Determination of the share of Cd replaced by Mg that yields a prescribed maximum zone-centre vibration frequency in CdSe (zinc blende)

A sequence of runs with HSE06 in the unnamed plane-wave code is carried out to identify the share of Cd replaced by Mg at which the maximum zone-centre vibration frequency of CdSe (zinc blende) equals 190.80 cm⁻¹ within 6.00 cm⁻¹. The settings considered here are restricted to 0, 33.3, 50, 83.3 and 100 %.

Starting at 50 %, the calculation gives 290.24 cm⁻¹. The result exceeds the target. A second run, at 83.3 %, is needed to establish the direction, and it gives 300.73 cm⁻¹. The previous step was in the wrong direction. The next run is therefore made at 33.3 %, on the opposite side, and gives 283.19 cm⁻¹.

Although the value moved toward the target, it did not reach it, and the search is continued at 0 %, which gives 187.83 cm⁻¹. The target is thus reached within the tolerance, and the search was completed after four runs. Interpolated between the calculated points, exactly 190.80 cm⁻¹ would be obtained at approximately 1.0 %.